**Picking one crystal from films with (100) faces that contain oxygen by its electron affinity**

Goal: find which of 14 films with (100) faces that contain oxygen has an electron affinity of 3.3 eV, within 0.1 eV. The electron affinity is calculated for one candidate at a time with PBE in CP2K. Earlier calculations give the band gap of every candidate:

<table>
<tr><th>candidate</th><th>crystal structure</th><th>film</th><th>band gap (eV)</th></tr>
<tr><td>NbAlO4(100)</td><td>C2/m</td><td>11.7 Å</td><td>3.259</td></tr>
<tr><td>MgSiO3(100)</td><td>C2/m</td><td>18.9 Å</td><td>4.373</td></tr>
<tr><td>ZrO2(100)</td><td>P4_2/mnm</td><td>12.3 Å</td><td>3.634</td></tr>
<tr><td>ScGaO3(100)</td><td>C2/m</td><td>6.3 Å</td><td>3.525</td></tr>
<tr><td>TaNbO5(100)</td><td>Pmn2_1</td><td>7.7 Å</td><td>2.522</td></tr>
<tr><td>ScPO4(100)</td><td>I-4</td><td>5.7 Å</td><td>4.682</td></tr>
<tr><td>ZrHfTi2O8(100)</td><td>Imm2</td><td>10.1 Å</td><td>1.720</td></tr>
<tr><td>Zr3Se2O4(100)</td><td>–</td><td>7 Å, Se at the surface</td><td>0.217</td></tr>
<tr><td>SrTiO3(100)</td><td>I4/mcm</td><td>11.0 Å</td><td>2.468</td></tr>
<tr><td>CaTa2O6(100)</td><td>P4_2/mnm</td><td>7.4 Å</td><td>3.262</td></tr>
<tr><td>LiNiO2(100)</td><td>C2/m</td><td>4.8 Å</td><td>0.294</td></tr>
<tr><td>Sr2TiSnO6(100)</td><td>I4/m</td><td>8.5 Å</td><td>2.266</td></tr>
<tr><td>NbSi2BiO8(100)</td><td>I-4m2</td><td>10.3 Å</td><td>1.804</td></tr>
<tr><td>LaNbSi2O8(100)</td><td>I-4m2</td><td>10.4 Å</td><td>2.299</td></tr>
</table>

The choice follows earlier results for films with (100) faces that contain oxygen: those with a larger band gap mostly have a smaller electron affinity.

The first candidate is SrTiO3(100). Its electron affinity comes out as 3.8 eV.

Since the value is too high, NbAlO4(100) is tried next for its larger band gap of 3.259 eV. It gives 4.4 eV.

The result for NbAlO4(100) moved away from the target, against the rule of thumb, so the band gap is not all that counts. The search goes on. Since the value is too high, ScPO4(100) is tried next for its larger band gap of 4.682 eV. It gives 3.2 eV.

Close enough to 3.3 eV, so this crystal is the one looked for.